Target: a Fermi velocity of 11.37 ×10⁵ m/s, within 0.40 ×10⁵ m/s. Candidates: 11 crystals that contain copper. Method: AM05 in VASP 6.6.1, one candidate per run.

Earlier calculations give the volume per atom of each candidate:

| candidate | volume per atom (Å³) |
|---|---|
| Al3Cu (I4/mmm) | 14.8 |
| NiCu (P4/mmm) | 10.8 |
| NiCu (CsCl type) | 10.8 |
| NiCu (Cmmm) | 10.8 |
| CuPd (CsCl type) | 13.0 |
| MgCu (CsCl type) | 15.2 |
| InCuAgRh (Pmmm) | 15.2 |
| CuRu (CsCl type) | 12.3 |
| TiAlCuIr (F-43m) | 13.7 |
| CuAu (P4/mmm) | 14.2 |
| CuPd3 (Pmmm) | 13.8 |

The choice of the next candidate follows a trend from earlier results for crystals that contain copper: where the volume per atom is larger, the Fermi velocity is mostly higher as well.

The first candidate is CuPd3. Its Fermi velocity comes out as 2.39 ×10⁵ m/s.

This is too low, so the next candidate has a larger volume per atom: MgCu, with 15.2 Å³. It gives 11.64 ×10⁵ m/s.

This matches 11.37 ×10⁵ m/s within the tolerance. The search ends here.